### Screening of crystals of three elements for a target effective hole mass

Among 14 crystals of three elements, a crystal with an effective hole mass of 0.33 mₑ within 0.06 mₑ is sought. The effective hole mass is calculated for one candidate at a time, with mBJ in VASP 6.6.1. The geometries used here were obtained from an earlier relaxation with PBEsol.

Listed below is the band gap of every candidate, as known from earlier calculations.

| candidate | band gap (eV) |
|---|---|
| Al2AsP (P3m1) | 2.367 |
| In3As2P (P3m1) | 0.833 |
| SiGe3O8 (R-3) | 3.227 |
| KTlO (C2/m) | 2.143 |
| NaLi5Sb2 (P3m1) | 1.274 |
| Mg6ZnS7 (R-3m) | 3.213 |
| NbBiO4 (Cmmm) | 1.988 |
| Mg3Ti2O7 (Cmc2_1) | 3.913 |
| RbInSe2 (R-3m) | 2.393 |
| Zn2CdS3 (P3m1) | 2.970 |
| TiGe3O8 (C2/m) | 3.177 |
| BeCdF4 (Cmmm) | 7.082 |
| Li8CeO6 (R-3) | 2.626 |
| PbS2O5 (P2_1/c) | 5.175 |

Among crystals of three elements, a larger band gap has mostly gone with a larger effective hole mass in earlier results. The choice of candidate is guided by this.

1. A value of 1.58 mₑ is calculated for the first candidate, KTlO.
2. With the result too high, In3As2P is calculated next, as its band gap of 0.833 eV is smaller. The value obtained is 0.15 mₑ.
3. From a straight line through the two most recent points, a band gap of about 0.998 eV is expected to meet the target. Among those left, NaLi5Sb2 (1.274 eV) is nearest, and its result is 0.54 mₑ.

In total, three runs were made. According to the results and the rule of the search, the band gap of the wanted crystal should lie between 0.833 eV and 1.274 eV. Since no untried candidate has a value in that range, the search is stopped. The nearest result was that of In3As2P, 0.15 mₑ.